Goal: among 13 crystals with the wurtzite structure, find one with a lattice parameter c of 4.3551 Å, within 0.0700 Å. Lattice parameter c is calculated one candidate at a time with SevenNet-0 in SevenNet.

Mean atomic mass, already available, per candidate:

```
candidate  mean atomic mass (u)
MgSe                         52
GeSn                         96
BeSe                         44
AuS                         115
AlSb                         74
CdO                          64
BeO                          13
ZnTe                         96
MnS                          43
GaAs                         72
InC                          63
ZnS                          49
ZnO                          41
```

Earlier results on crystals with the wurtzite structure show a trend: where mean atomic mass is higher, lattice parameter c is mostly larger. Candidates are chosen with this in mind. Run 1, GaAs: 6.6836 Å. The result is above target, so ZnO, with a lower mean atomic mass of 41 u, is next. It gives 5.2995 Å. The last two points, joined by a straight line, reach the target at mean atomic mass ≈ 20 u. Next BeO (13 u): 4.3981 Å. 4.3981 Å for BeO is within tolerance. Three runs in all.